The density of states near the Fermi level of crystals that contain palladium and the search for a target value

The aim is to find which of 14 crystals that contain palladium has a density of states near the Fermi level of 0.581 states/eV per atom, within 0.030 states/eV per atom. The density of states near the Fermi level is calculated for one candidate at a time with PBE in CP2K 2026.2. For each candidate, the mean nearest-neighbour distance was already available from earlier calculations:

| candidate | structure | mean nearest-neighbour distance (Å) |
|---|---|---|
| Pd2SiGe | P2_1 | 2.51 |
| LaPd5 | P6/mmm | 2.79 |
| Co2PdSi6 | Immm | 2.34 |
| Pd2B | I4/mcm | 2.35 |
| Co2PdPt | C2/m | 2.65 |
| NiPd2IrGe4 | Pm | 2.47 |
| CoPd | WC type | 2.65 |
| Pd2Si3Ge | F222 | 2.47 |
| PdPt3Si2Ge2 | Pm | 2.46 |
| LaPd2Si2 | I4/mmm | 2.63 |
| Cu6PdSn | P4/mmm | 2.65 |
| TiPdGe | P-62m | 2.59 |
| PdPt2Si | P2_1/m | 2.49 |
| Pd3PtRu2Si3 | Amm2 | 2.43 |

The choice was guided by earlier results for crystals that contain palladium, among which those with a larger mean nearest-neighbour distance mostly also have a higher density of states near the Fermi level. We start with Pd2B, which gives a density of states near the Fermi level of 0.405 states/eV per atom. This is too low, so a crystal with a larger mean nearest-neighbour distance is next: Pd3PtRu2Si3, whose mean nearest-neighbour distance is 2.43 Å. It gives 0.572 states/eV per atom. The result matches the target of 0.581 states/eV per atom within the tolerance, so this crystal is the one sought.